Sought: the strain along a shortest lattice vector under uniaxial stress at which AuHO2 (single layer) has a band gap of 1.44 eV, within 0.01 eV. Calculations with PBE in the unnamed plane-wave code. Calculations can be run at -0.75, 0, +0.75 and +1.5 % and at no other settings.

The first run, at 0 %, gives 1.39 eV. Too low, direction unknown from one run. Second run at +1.5 % gives 1.29 eV. A straight line through the last two runs reaches the target at about −0.75 %. The nearest available setting, −0.75 %, gives 1.44 eV. That matches 1.44 eV within tolerance, and the search stops here, after three runs.